Search over pressure for MgTe (P4_2/mnm): the volume per atom should come to 35.90 Å³ within 0.09 Å³. Calculations: optB88-vdW, CP2K. Calculations can be done at 0, 0.5, 1 and 1.5 GPa only.

Initial setting 0 GPa gives 36.55 Å³.

So far the result is too high. Because pressure lowers the volume per atom, the search moves to 0.5 GPa. The result there is 35.90 Å³.

That lies close enough to the target of 35.90 Å³, and the search stops here after two runs.